Aim: find the biaxial strain in the (0001) plane at which SiGe7 (P3m1) has a volume per atom of 24.4 Å³, within 0.1 Å³. The runs use PBE in CP2K 2026.2. Worth bearing in mind that runs are limited to 0, +1, +2 and +3 %.

First run at 0 %: 23.6 Å³. +1 % was chosen next because stretching a crystal usually gives it more volume and the last value was too low. It comes out at 24.0 Å³. Drawing a straight line through the last two points puts the target near +2.0 %. We run the nearest available setting, +2 %, and get 24.4 Å³. That is within the tolerance of the target, so the search stops here after three runs.